Target transverse speed of sound among crystals of two elements

We search 11 crystals of two elements for a transverse speed of sound of 3.502 km/s within 0.100 km/s. The transverse speed of sound of each candidate is calculated separately with LDA in VASP. We list the mean nearest-neighbour distance of the candidates in the table below. The values are taken from earlier calculations.

```
candidate             mean nearest-neighbour distance (Å)
Na2Se (antifluorite)                                 2.88
IrO2 (Pa-3)                                          1.98
RhSi (P2_13)                                         2.47
VC (rock salt)                                       2.05
SnC (zinc blende)                                    2.17
GaPt3 (Cu3Au type)                                   2.74
Ag3Au (Cu3Au type)                                   2.84
GeC (zinc blende)                                    1.98
YH2 (fluorite)                                       2.21
Cd2C (antifluorite)                                  2.48
OsPb (P2_13)                                         2.73
```

Earlier results are available for crystals of two elements. They show that the transverse speed of sound mostly falls as the mean nearest-neighbour distance rises, so a larger mean nearest-neighbour distance points to a lower transverse speed of sound. This guides the selection.

The first calculation, for Ag3Au, gives 1.701 km/s. Since the value is too low, RhSi is taken next for its smaller mean nearest-neighbour distance of 2.47 Å. The result is 3.367 km/s. The result is below the target. A smaller mean nearest-neighbour distance is chosen next: YH2, with 2.21 Å, which gives 3.450 km/s. The crystal therefore meets the target. No further candidates were examined.